**Finding the biaxial strain in the (0001) plane that gives Ta4VC5 (R-3m) the mean nearest-neighbour distance we want**

To find the biaxial strain in the (0001) plane at which the mean nearest-neighbour distance of Ta4VC5 (R-3m) comes to 2.2184 Å (within 0.0010 Å), I did a series of PBE calculations with VASP. Runs are possible at -1, 0, +1 and +2 % and at no setting in between.

At 0 %, the first result was 2.2013 Å. With the current value too low, and given that stretching a crystal usually moves its atoms apart, the sensible next step was +2 %. It produced 2.2188 Å.

This lands close enough to the target of 2.2184 Å, and the search ended after two runs. Interpolating between the runs, exactly 2.2184 Å would be reached at about +1.95 %.